I looked for a crystal among 14 crystals that contain platinum whose volume per atom is 16.2 Å³ to within 0.5 Å³, computing one at a time with PW91 in SIESTA 5.4.2.

Each candidate's mean atomic mass is known in advance:

| candidate | mean atomic mass (u) |
|---|---|
| NiPd2PtSi4 (Pm) | 72.37 |
| Ta3Nb3AlPt (R3) | 130.45 |
| CoNi2PtSi4 (Pm) | 60.47 |
| Pt2Te3Se (Pm) | 141.99 |
| CdPtAs2 (R3m) | 114.33 |
| Ti3Pt3Si2Ge (P-6) | 95.29 |
| Cu6PtRh (P-6m2) | 84.91 |
| PtSi (Pnma) | 111.58 |
| Al2PtRh (C2/m) | 87.99 |
| AlAgPt3O8 (R3m) | 65.24 |
| AlNiCuPt (F-43m) | 86.08 |
| Ga2Pt (antifluorite) | 111.51 |
| CuPt (CsCl type) | 129.31 |
| ScAgPt3O8 (R3m) | 66.62 |

Among crystals that contain platinum, those with a higher mean atomic mass have mostly had a larger volume per atom in earlier results. That guides which candidate to try.

First candidate Ti3Pt3Si2Ge, result 15.5 Å³. As the value fell short of the target, PtSi, whose mean atomic mass is higher at 111.58 u, was calculated next and gave 15.6 Å³. Fell short. Next, CdPtAs2, whose mean atomic mass is higher at 114.33 u, gives 25.4 Å³. The search stops here with no candidate found. Both the data so far and the guiding rule point to a mean atomic mass between 111.58 u and 114.33 u. No untried crystal has one in that range. The closest after three runs was the value for PtSi, 15.6 Å³.